**Screening crystals of space group I-42d by minimum direct gap**

Among 8 crystals of space group I-42d, one with a minimum direct gap of 1.146 eV is sought, within 0.060 eV. The minimum direct gap comes from LDA runs in ABINIT, one candidate after the other.

Known values of the volume per atom, from earlier calculations:

| candidate | volume per atom (Å³) |
|---|---|
| MgSiAs2 | 22.7 |
| ScInN2 | 14.4 |
| GaInN2 | 12.9 |
| MgSnAs2 | 26.8 |
| Ga2AsP | 20.7 |
| Ga2SbP | 23.2 |
| MgGeAs2 | 23.9 |
| InBN2 | 9.3 |

Among crystals of space group I-42d, a larger volume per atom has mostly gone with a smaller minimum direct gap in earlier results. The choice follows this trend. Starting with MgGeAs2 gives 0.729 eV. Since the value is too low, Ga2AsP is tried next for its smaller volume per atom of 20.7 Å³. It gives 1.183 eV. The result lies within the tolerance, so this is the crystal being sought.